The search covers 11 crystals of space group Imm2 that contain tellurium, with the goal of a band gap of 0.18 eV within 0.04 eV. One candidate at a time is calculated with LDA, run in SIESTA.

The following table lists the candidates together with their known mean atomic mass.

```
candidate   mean atomic mass (u)
Mo2Te3Se                   108.9
Zn5TeSe2S2                  67.7
Cd3Te2Se                   111.9
Mg2PbTe2Se                  98.3
CdHg4Te5                   155.3
WMoTe3S                    115.8
Cd5TeSe2S2                  91.2
Zn5TeSe3S                   72.3
Hg5TeSe2S2                 135.3
Li2GeTe3                    78.2
ZnCd2Te2S                   96.2
```

The search is guided by a trend seen in earlier results for crystals of space group Imm2 that contain tellurium, where a higher mean atomic mass mostly comes with a smaller band gap.

The first candidate is Zn5TeSe2S2, and its band gap comes out as 0.94 eV. To bring the value down toward the target, we move to a higher mean atomic mass with WMoTe3S, whose mean atomic mass is 115.8 u. Its result is 0.38 eV. Joining the last two results with a straight line points to a mean atomic mass of about 133.0 u. Among those still untried, Hg5TeSe2S2 (135.3 u) is nearest, and its result is 0.00 eV. In total the search used three runs. By the results obtained and the rule that steered the choice of candidates, the crystal being sought should have a mean atomic mass somewhere between 115.8 u and 135.3 u. Since none of the remaining candidates lies in this range, the search ends without finding one. Among the results, Hg5TeSe2S2 came closest with 0.00 eV.